Using the unnamed code with r2SCAN, we determined which pressure brings the Fermi velocity of Ti (P6/mmm) to 2.16 ×10⁵ m/s, allowing a deviation of 0.01 ×10⁵ m/s. Runs are available at 0, 4, 8 and 12 GPa and at no other settings.

Starting at 8 GPa, we obtain 2.35 ×10⁵ m/s. The value is too high. A further run at 0 GPa was needed to determine the direction of the trend, and gives 2.16 ×10⁵ m/s. As this falls within the tolerance, the search stops, having taken two runs in total.